### Finding the pressure that gave CaCuSnO4 (I4mm) a set density

Goal: a density of 5.89 g/cm³ (within 0.01 g/cm³) for CaCuSnO4 (I4mm), to be reached by adjusting the pressure. All runs used PBEsol in SIESTA 5.4.2. Only the settings 0, 1.5, 3 and 6 GPa were available for runs.

A first calculation at 0 GPa gave 5.76 g/cm³. So far the result was too low. It is known that pressure raises the density. On that basis 3 GPa was chosen next. It gave 5.89 g/cm³. The search ended here, since the result was inside the tolerance. Total: two runs.